Here we search for a density of 6.39 g/cm³, within 0.40 g/cm³, among 15 crystals of space group I4/mmm. Candidates are calculated one at a time with PBE in VASP 6.6.1. For every candidate, the mean atomic mass is known in advance. Here are the values:

| candidate | mean atomic mass (u) |
|---|---|
| ScSi2O3 | 25 |
| Ca2Se | 53 |
| Yb2Ti | 131 |
| TlH2 | 69 |
| AlAs4 | 65 |
| Ti4W | 75 |
| Cu2Os | 106 |
| Al3Os | 68 |
| Zr2PdC2 | 63 |
| Nb2PdSe5 | 86 |
| CdHg2Te3 | 149 |
| BaBe3 | 41 |
| K3H | 30 |
| ScOs3 | 154 |
| ZrHf2C3 | 81 |

Earlier results for crystals of space group I4/mmm show that those with a higher mean atomic mass mostly have a higher density. We use this to guide the choice. We start with Ti4W. Its density is 7.38 g/cm³. That is too high, so the next candidate should have a lower mean atomic mass: AlAs4, with 65 u. It gives 4.42 g/cm³. From a linear estimate based on the last two runs, the target should lie at a mean atomic mass near 72 u. The closest candidate left is TlH2, with 69 u. Its result is 6.61 g/cm³. The calculation for TlH2 gives 6.61 g/cm³, which meets the target. We needed three runs.